We look for the biaxial strain in the (001) plane that gives TeSe5 (C2) a strain normal to the plane of 0.80 %, to within 0.20 %, using PBE+D3(BJ) in GPAW. We can run the calculations only at -2.4, -1.2, +1.2 and +2.4 %.

The run at -2.4 % gives 1.55 %. So far the value is too high, and a crystal that is stretched in a plane usually gets thinner across it. This points to -1.2 % as the next setting. It gives 0.76 %. This meets the target of 0.80 %, so no further runs are needed.